To identify a crystal with a surface energy of 0.608 J/m² (tolerance 0.100 J/m²) among 11 films with (11-20) faces, PET-MAD-S 1.6 calculations were run in UPET for one candidate at a time.

The table below gives the mean nearest-neighbour distance for each candidate, as obtained in previous calculations.

| candidate | crystal structure | film | mean nearest-neighbour distance (Å) |
|---|---|---|---|
| V2SiS2N2(11-20) | P-6m2 | 6.0 Å | 1.9507 |
| Ga5As4P(11-20) | R3m | 6.0 Å | 2.4088 |
| NbN(11-20) | WC type | 8.9 Å | 2.1553 |
| TaMoC2(11-20) | P-6m2 | 8.9 Å | 2.1256 |
| BeTe(11-20) | wurtzite | 12.0 Å | 2.4086 |
| GaP(11-20) | wurtzite | 5.8 Å | 2.3228 |
| TiNbCN(11-20) | R3m | 9.2 Å | 2.0806 |
| GaAs(11-20) | wurtzite | 6.0 Å | 2.4307 |
| ZnCdPF(11-20) | P-6m2 | 6.1 Å | 2.2925 |
| ZrTaNb2N4(11-20) | P3m1 | 4.5 Å | 2.0632 |
| Al3Ga2SbAs4(11-20) | R3m | 4.1 Å | 2.4180 |

Earlier results for films with (11-20) faces showed that those with a larger mean nearest-neighbour distance mostly had a lower surface energy. This guided the choice of candidates.

1. The first candidate was TiNbCN(11-20), for which the surface energy came out as 3.127 J/m².
2. As the last result was too high, the search moved to a larger mean nearest-neighbour distance and took GaAs(11-20) (2.4307 Å), giving 0.649 J/m².

With this result, the crystal that was looked for had been found.